## Screening crystals that contain zinc for a target minimum direct gap

Among 11 crystals that contain zinc, I look for one whose minimum direct gap is 1.618 eV within 0.090 eV. Each candidate gets its own mBJ calculation in VASP 6.6.1. For the structures, I used the result of a relaxation with PBE done before these runs.

For every candidate, the mean atomic mass is known in advance and given below.

| candidate | structure | mean atomic mass (u) |
|---|---|---|
| Zn6Hg2SeS7 | P3m1 | 69 |
| Zn5HgS6 | P3m1 | 60 |
| ZnHg2Te3 | Imm2 | 142 |
| ZnSnO3 | Ibam | 46 |
| ZnCdSn2O6 | R3 | 51 |
| CaZn3S4 | Amm2 | 46 |
| ZnBeCd2Se4 | Pm | 77 |
| Zn2SO4 | P2/c | 32 |
| Mg3Zn4CdSe8 | Pm | 67 |
| CdZnS2 | R3m | 60 |
| ZnSiO3 | C2/m | 28 |

For crystals that contain zinc, earlier results link a higher mean atomic mass to a lower value of minimum direct gap in most cases. I pick candidates with this in mind. For ZnSnO3, the first candidate, the minimum direct gap comes out as 3.265 eV. Above the target. A crystal with a higher mean atomic mass comes next, ZnBeCd2Se4 with 77 u, giving 2.184 eV. That is too high, so I take a crystal with a higher mean atomic mass next: ZnHg2Te3, whose mean atomic mass is 142 u. It gives 0.528 eV. No untried candidate has a mean atomic mass in the window from 77 u to 142 u, which is where the results and the search rule point. I therefore end the search after three runs. The nearest value came from ZnBeCd2Se4: 2.184 eV.